We look for a crystal among 14 crystals that contain aluminium with an estimated Vickers hardness of 11.12 GPa. A result within 0.20 GPa counts. Each candidate is calculated on its own with LDA in GPAW 26.7.0.

Below is the bulk modulus of each candidate. These numbers are from earlier calculations.

```
candidate           bulk modulus (GPa)
AlGaIn2Sb4 (Pmm2)                52.43
Al4As3P (P-43m)                  79.39
AlBP2 (R3m)                     112.75
Al3AsP2 (P3m1)                   85.12
GaAlAs2 (P3m1)                   75.99
AlInAs2 (R3m)                    67.56
AlBAs2 (R3m)                     95.42
AlIn2As2P (Cm)                   69.86
AlAs (Pa-3)                      75.20
Al3SbAs2 (I-4m2)                 68.50
Al2AsP (R3m)                     82.73
AlAs (wurtzite)                  75.90
GaAlP2 (P-4m2)                   91.18
AlAs (zinc blende)               75.89
```

Among crystals that contain aluminium, a higher bulk modulus mostly goes with a higher estimated Vickers hardness. This is known from earlier results. It guided my choice. We start with AlAs (Pa-3). The result is 6.80 GPa. Since the result is too low, we look for a higher bulk modulus. AlBAs2 has 95.42 GPa. Its result is 9.42 GPa. Fitting a straight line to the last two results, we expect the target at a bulk modulus of about 108.54 GPa. The best match left is AlBP2, with 112.75 GPa. This gives 11.23 GPa. That matches the target of 11.12 GPa within the tolerance. The search ends with this crystal.